**The Young's modulus of Rh (fcc) as a function of share of Rh replaced by Cu**

The aim here is to find the share of Rh replaced by Cu at which the Young's modulus of Rh (fcc) reaches 353.48 GPa, within 30.00 GPa. The calculations use PET-OMAD-S in UPET. The settings available for the runs were 0, 25, 50, 75 and 100 %, and no others.

Starting with 75 %, we get 153.87 GPa. This is too low, but a single point does not show the direction, so we make a second run at 50 %. The result is 194.02 GPa. The direction was right, the step too small. At 0 %, further on, the result is 438.89 GPa. A straight line through the last two runs reaches the target at about 17 %. The nearest available setting is 25 %, which gives 270.87 GPa. Neither 0 % nor 25 % brings the result within the tolerance, although the target of 353.48 GPa lies between the two, and no setting sits between them. The best we can do is 25 %, which gives 270.87 GPa. Drawing a straight line between the two results, the target would be reached at about 13 %.